**Selection of a crystal with a given electronic permittivity from crystals of 5 elements**

The task is to find, among 15 crystals of 5 elements, one whose electronic permittivity equals 4.593 within 0.100. Each candidate is calculated in turn with VASP 6.6.1 at the PBEsol level.

The table below lists the candidates together with their band gap, as obtained in earlier calculations.

\begin{tabular}{lrr}
\hline
candidate & structure & band gap (eV) \\
\hline
Cs2NaLaBr2Cl4 & I4/mmm & 4.67 \\
RbBe2BO3F2 & R32 & 6.07 \\
Li4SiPCN3 & Amm2 & 1.40 \\
CsRbLiInCl6 & F-43m & 2.91 \\
BaSrTaAlO6 & F-43m & 3.59 \\
BaSrTiSnO6 & I-4 & 3.01 \\
Sr4ZrHf2TiO12 & P4/m & 2.78 \\
BaNaNbSnO6 & F-43m & 3.37 \\
BaCaZrTiO6 & F-43m & 2.37 \\
NaPTeH2O3 & Cm & 2.85 \\
KNaTaNbO6 & Pmmm & 1.82 \\
BaSrC4S4N4 & C2 & 3.69 \\
Zn3Al3AsP2S3 & Cm & 1.70 \\
ZrHfTiGeO8 & I-4 & 3.21 \\
KBaHfNbO6 & F-43m & 2.41 \\
\hline
\end{tabular}

For crystals of 5 elements, a lower electronic permittivity has mostly been found together with a larger band gap in earlier results, and candidates are chosen on this basis.

Starting with BaCaZrTiO6, the result is 5.537. Since the result is too high, a larger band gap is required. The candidate ZrHfTiGeO8 (3.21 eV) gives 5.429. Too high a value calls for a larger band gap, and BaSrC4S4N4, with 3.69 eV, is calculated next, yielding 3.513. By a straight line through the last two points, the target lies near a band gap of 3.42 eV. BaNaNbSnO6, with 3.37 eV, comes closest and gives 4.753. A straight line through the last two results puts the target at a band gap of about 3.41 eV. Of the remaining candidates, BaSrTaAlO6 comes nearest (3.59 eV) and gives 4.563. This is the crystal that was sought, and the search ends after five runs.